At what biaxial strain in the (111) plane does the strain normal to the plane of Ba2YNbO6 (Fm-3m) come to 1.5 %, within 0.2 %? The runs below, done with rev-vdW-DF2 in CP2K 2026.2, answer this. Keep in mind that we can run it at -2, -1, +1 and +2 %, and at no other setting.

At +2 %, the first calculation gave -1.4 %. Up to now the value is too low. It is known that a crystal that is stretched in a plane usually gets thinner across it. Following that, the search moves on to +1 %, where the result is -0.7 %. Going by a straight line through the last two points, the target should be reached near -2.1 %. The nearest available setting, -2 %, gave 1.6 %. This result is close enough to 1.5 %, so no further runs are needed. The search took three runs in total.